Calculations with PBE in CP2K were used to find the strain along [0001] under uniaxial stress that brings the minimum direct gap of La2ScAlO6 (R-3) to 4.38 eV within 0.04 eV. Atomic positions and cell parameters were taken from earlier relaxations with PBEsol. Within this data set, the setting takes the values -4.5, -3, -1.5 and 0 % only.

The initial calculation at 0 % yields 4.66 eV. A value that is too high at the very end of the range leaves only the settings on one side to be tried, and the search accordingly moved to −3 %, where the result was 4.31 eV.

The target is bracketed by the runs at −3 % and 0 %. A run at −1.5 %, between them, yields 4.49 eV. The results at the neighbouring settings −3 % and −1.5 % enclose the target of 4.38 eV, and both miss it by more than the tolerance. The closest value, 4.31 eV, belongs to −3 %. Linear interpolation places the target near −2.4 %.